# Search over pressure for a chosen Fermi velocity of CuRh (Cmmm)

Runs with PBE in PySCF are used to find the pressure at which CuRh (Cmmm) reaches a Fermi velocity of 3.50 ×10⁵ m/s. A deviation of up to 0.01 ×10⁵ m/s is accepted. These calculations start from structures relaxed with r2SCAN. Calculations are available only at 0, 3, 6 and 12 GPa.

At 3 GPa, the first run gives 3.54 ×10⁵ m/s. This value is too high. One run does not show which way to go. A second run is therefore made at 6 GPa. It gives 3.58 ×10⁵ m/s.

A straight line through the last two runs reaches the target at about 0.0 GPa. The nearest available setting is 0 GPa. It gives 3.50 ×10⁵ m/s. The result matches the target of 3.50 ×10⁵ m/s within the tolerance. No further run is needed.